My aim was a crystal with a band gap of 2.69 eV, within 0.10 eV, chosen from 15 crystals of space group C2/c that contain nitrogen. I calculated each candidate's band gap in turn with r2SCAN in VASP. Here is the volume per atom of each candidate, as found in earlier calculations.

| candidate | volume per atom (Å³) |
|---|---|
| Sc3GaN4 | 11.0 |
| YSc2In2N5 | 12.6 |
| ZrTi2N3 | 10.5 |
| YIn2N3 | 13.4 |
| Ti3CN2 | 9.7 |
| YWN3 | 15.2 |
| HfNb3N4 | 10.9 |
| YGa2N3 | 11.4 |
| TiTaNbN3 | 10.3 |
| Hf2N2O | 12.4 |
| YAl2N3 | 10.9 |
| SrTe2C2N2 | 24.1 |
| Y3InN4 | 14.2 |
| Hf4CN3 | 11.7 |
| YSc2N3 | 12.6 |

For crystals of space group C2/c that contain nitrogen, earlier results show a clear tendency: a larger volume per atom mostly comes with a larger band gap. I let this guide the choice. I started with ZrTi2N3, which gives 0.00 eV. That is too low, so next comes a crystal with a larger volume per atom: YWN3, with 15.2 Å³. It gives 2.69 eV. This crystal fits the target of 2.69 eV, and I stopped there after two runs.